The search described below seeks the pressure at which ScAl3O6 (P-3m1) has a mean nearest-neighbour distance of 1.867 Å, within 0.002 Å, with every run done with rigid-ion Morse in LAMMPS. Runs are available at 0, 4, 8 and 12 GPa and at no other settings, which means the setting in question can only be one of these.

A first calculation at 0 GPa yields 1.889 Å. It is known that pressure usually brings the atoms closer together. With the current value too high, this pointed the search toward 4 GPa, and the run there gave 1.878 Å. A straight line through the last two runs reaches the target at about 8.0 GPa, so the nearest available setting, 8 GPa, is taken next and gives 1.868 Å. The target of 1.867 Å is reached at 8 GPa, which gives 1.868 Å, after three runs.